Screening crystals that contain phosphorus for a chosen minimum direct gap

Which of 9 crystals that contain phosphorus has a minimum direct gap of 2.8 eV, within 0.1 eV? We calculate the minimum direct gap one candidate at a time with LDA in Elk 10.4.9. Geometries were taken from an earlier relaxation with PBE.

The mean atomic mass of each candidate is already known:

```
candidate,mean atomic mass (u)
GaIn3P4 (P-43m),67
Al2AsP (P3m1),40
GaAlP2 (P3m1),40
KZnP (P6_3/mmc),45
GaAlP2 (P-4m2),40
GaInP2 (P-4m2),62
AlP (zinc blende),29
AlInAsP (Pmm2),62
Ga2AsP (P3m1),61
```

Earlier results for crystals that contain phosphorus show that a higher mean atomic mass mostly goes with a smaller minimum direct gap. This guides the choice. We calculate Al2AsP first and get 1.7 eV. Too low. Next is AlP, whose mean atomic mass is lower, at 29 u. The result is 2.9 eV. This crystal is the one we were looking for.